We ask which of 15 crystals of space group I4mm has a mean nearest-neighbour distance of 2.04 Å, within 0.02 Å. The mean nearest-neighbour distance is calculated with MACE-MPA-0 in MACE 0.3.16, one candidate at a time.

The following table gives the mean atomic mass, already available for all candidates.

```
candidate,mean atomic mass (u)
ZrTi2N2O,38.50
In4Tl4I3Br4Cl,125.79
Ba3HfTiO7,62.53
Ca3ZrHfO7,41.83
CaYGaO4,37.53
LaGdCuO4,60.53
GdInCuO4,57.09
LaYMgO4,45.16
GdAl3Ag,69.21
RuWO5,52.13
CoPdPt,120.14
Ni4SiGe3,60.09
Sr3HfRuO7,54.53
Zr2VCN2,45.57
HfTi2CN2,52.37
```

Within crystals of space group I4mm, earlier results link a higher mean atomic mass to a larger mean nearest-neighbour distance in most cases, which offers a guide for the search.

For Sr3HfRuO7, the first candidate, the calculated mean nearest-neighbour distance is 2.16 Å.

Being above the target, this result leads us to Zr2VCN2, which has a lower mean atomic mass of 45.57 u. The calculation returns 2.16 Å.

As the value is too high, the next candidate should have a lower mean atomic mass. For CaYGaO4, with 37.53 u, the calculation gives 2.04 Å.

At 2.04 Å, CaYGaO4 satisfies the target, so the search stops here.